Out of 10 crystals that contain indium, we want the one with a band gap of 0.6 eV, within 0.1 eV. Candidates are calculated in turn with PBE, using CP2K. Before these calculations, the structures had been relaxed with PBEsol. The mean atomic mass of each candidate is already known and listed here.

```json
[
  {"candidate": "InAuO", "structure": "Cmme", "mean atomic mass (u)": 109},
  {"candidate": "AlIn3P4", "structure": "R3m", "mean atomic mass (u)": 62},
  {"candidate": "In4Ag3Au", "structure": "P3m1", "mean atomic mass (u)": 122},
  {"candidate": "Al3GaInAs5", "structure": "Pm", "mean atomic mass (u)": 64},
  {"candidate": "AlGaIn4Sb2As4", "structure": "P3m1", "mean atomic mass (u)": 92},
  {"candidate": "Sc3InN4", "structure": "I4/mmm", "mean atomic mass (u)": 38},
  {"candidate": "Al4GaInSb6", "structure": "P3m1", "mean atomic mass (u)": 85},
  {"candidate": "AlGa2InO6", "structure": "P-3m1", "mean atomic mass (u)": 38},
  {"candidate": "InFe2Co4Si", "structure": "R-3m", "mean atomic mass (u)": 61},
  {"candidate": "Zr4In2CN", "structure": "P-3m1", "mean atomic mass (u)": 78}
]
```

In earlier results for crystals that contain indium, the band gap was mostly smaller where the mean atomic mass was higher. This tells us which candidate to try next.

We start with Zr4In2CN: 0.0 eV.

Below the target, so a lower mean atomic mass is next: InFe2Co4Si with 61 u. Result: 0.0 eV.

Too low, which points to a lower mean atomic mass. Sc3InN4, at 38 u, gives 0.6 eV.

This is the crystal we were after, found after three runs.